Target: a band gap of 4.106 eV for GaBO3 (R-3c), to within 0.010 eV, by varying the strain along [0001] under uniaxial stress. Calculations were done with PBEsol in ABINIT. Only -1.6, -0.8, 0, +0.8 and +1.6 % can be used as settings for the runs.

We started at 0 %, which gives 4.215 eV. The value is above the target. With only one point the direction is unclear, so a second run at -0.8 % was made, giving 4.266 eV. From the last two runs, a linear estimate gives roughly +1.71 %. The run at +1.6 %, the closest available, yields 4.099 eV. That falls within the tolerance, which ends the search after three runs.

For reference, the table below gives every run in the order it was made.

```
strain (%)	band gap (eV)
0	4.215
-0.8	4.266
1.6	4.099
```